**Exercise: adjusting the biaxial strain in the (10-10) plane to set the strain normal to the plane of YScGa2O6 (P-3m1)**

The task is to find the biaxial strain in the (10-10) plane at which YScGa2O6 (P-3m1) has a strain normal to the plane of 1.645 %, within 0.300 %. The calculations are carried out with r2SCAN in VASP 6.6.1. The set of available settings is limited to -3, -1.5, +1.5 and +3 %.

We start at -3 %, which gives 3.179 %.

The current value is too high, and a crystal that is stretched in a plane usually gets thinner across it. This points towards +1.5 %, where the result is -1.505 %.

A straight line through the last two runs reaches the target at about -1.5 %. The nearest available setting is -1.5 %, which gives 1.573 %.

As this falls within the tolerance, we stop the search, having made three runs in total.